For Mn3Al (I4/mmm), the biaxial strain in the (001) plane is sought at which the maximum atomic spin moment equals 2.389 μB, within 0.009 μB. Calculations with PBE, carried out in FLEUR MaX-R8.1, provide the answer. Before these calculations, the structures were relaxed with a different method, PBEsol. The available settings are restricted to -2, -1, 0, +1 and +2 %, and no intermediate values can be computed.

The initial run is made at −1 %. It gives 2.426 μB.

The result lies above the target. To establish which way to move, a second run is made at +1 %, yielding 2.525 μB.

A linear estimate from the last two results places the target near −1.7 %. The run is therefore made at −2 %, the closest setting available, and yields 2.385 μB.

The deviation from the target is within the tolerance, and the search ends here.